I searched for the biaxial strain in the (001) plane at which the volume per atom of ZrHfGe2O8 (I-4) comes to 10.15 Å³, with a tolerance of 0.02 Å³, running r2SCAN in VASP. For this I'm restricted to runs at -3, -2, -1 and 0 %.

First I tried 0 %. That gives 10.38 Å³.

So far the value is too high. We know that stretching a crystal usually gives it more volume, so the next setting I tried was -2 %. It gave 10.15 Å³.

Since this is within the tolerance, I ended the search here.